### Finding the biaxial strain in the (001) plane that gives SrTa2Bi2O9 (I4/mmm) a chosen volume per atom

For SrTa2Bi2O9 (I4/mmm), the task is to find the biaxial strain in the (001) plane at which the volume per atom equals 13.07 Å³ to within 0.02 Å³. The runs below are PET-OMAD-S calculations done in UPET 0.3.1. The set of allowed settings is limited to -3, -2, -1 and 0 %.

As a starting point, we take −1 %. The result is 13.20 Å³.
At this point the value is too high. It is known that stretching a crystal usually gives it more volume, so the search moves to −2 %. The result there is 13.07 Å³.
That is close enough to 13.07 Å³, and no further runs are needed.